# Si2GeSn (Fmm2): strain along [010] under uniaxial stress required for a target volume per atom

The strain along [010] under uniaxial stress is sought at which Si2GeSn (Fmm2) has a volume per atom of 25.39 Å³, within 0.01 Å³, using calculations with r2SCAN in VASP. Calculations are available only at -1.5, -1, -0.5 and 0 %.

At −1.5 %, the first run yields 25.21 Å³. Since stretching a crystal usually gives it more volume and the present value is too low, −1 % is the natural next setting. It yields 25.27 Å³.

A linear estimate from the last two runs puts the target near 0.00 %. The closest setting available is 0 %, which gives 25.39 Å³. This lies within the tolerance, and the search ends after three runs.